We next determine the strain along [010] under uniaxial stress that gives NiCu2Sn (Amm2) a uniaxial stress of −2.167 GPa, within 0.200 GPa, through a series of SevenNet-0 calculations in SevenNet 0.13.0. Runs are available at -2.4, -1.2, +1.2 and +2.4 % and at no other settings.

Beginning at +1.2 %, we find 0.839 GPa.

The value so far is too high. Since more stretching needs more tensile stress, the next run moved to −1.2 %, which gave −0.946 GPa.

The linear estimate based on the last two runs is about −2.8 %. Running at −2.4 %, the nearest setting on offer, gives −2.043 GPa.

That result lies within the tolerance, and no further runs were needed. The search took three runs in total.